A screen of crystals of space group P3m1 that contain sulfur for a chosen minimum optical phonon frequency

Which of 15 crystals of space group P3m1 that contain sulfur has a minimum optical phonon frequency of 29.00 cm⁻¹, within 1.00 cm⁻¹? We calculate the minimum optical phonon frequency one candidate at a time with r2SCAN in the unnamed plane-wave code. Each candidate's mean atomic mass is known beforehand and given below.

```
candidate,mean atomic mass (u)
Cd8Se3S5,81
ZnCd5Se3S3,80
MgZn3Se2S2,55
MgZn5Se2S4,53
Mg8Se3S5,37
Zn2Hg2TeSe2S,106
Cd3TeS2,88
Ca2CdHgS4,65
Zn3TeS2,65
Hg6Te3Se2S,148
Hg3TeSeS,140
Mg2Zn2TeS3,50
Zn3TeSeS,72
Hg4Te2SeS,146
Hg3TeS2,132
```

Among crystals of space group P3m1 that contain sulfur, a higher mean atomic mass has mostly gone with a lower minimum optical phonon frequency in earlier results, and the search uses this as a guide.

1. Starting from Hg6Te3Se2S, the calculated minimum optical phonon frequency is 13.12 cm⁻¹.
2. Too low. Moving to a lower mean atomic mass, we try Zn2Hg2TeSe2S (106 u) and get 20.06 cm⁻¹.
3. The linear estimate from the last two results is a mean atomic mass of about 52 u. MgZn5Se2S4, with 53 u, is nearest among those left and gives 33.56 cm⁻¹.
4. A linear estimate based on the last two results gives a mean atomic mass of about 71 u. Of the remaining crystals, Zn3TeSeS is closest at 72 u, and its result is 31.63 cm⁻¹.
5. A straight line through the last two results puts the target at a mean atomic mass of about 98 u. Of the candidates left, Cd3TeS2 comes nearest with 88 u, and it gives 28.08 cm⁻¹.

Here the search ends, since this is the crystal that was looked for.